Aim: find the strain along [1-100] under uniaxial stress at which the maximum zone-centre phonon frequency without LO shift of NaCrO2 (R-3m) reaches 524.01 cm⁻¹, within 0.90 cm⁻¹. Calculations with MACE-MPA-0+D3(BJ) in MACE answer this. Only the settings -3, -2, -1 and 0 % can be computed.

The search starts at 0 %. The result is 512.88 cm⁻¹.

The value from the first run is too low. That run used an extreme setting, so only one direction is left. We take -1 % next. The result is 518.32 cm⁻¹.

From the last two runs, a straight line puts the target at about -2.0 %. At -2 %, the closest setting, the run gives 524.58 cm⁻¹.

This matches 524.01 cm⁻¹ within the tolerance. The search stops after three runs.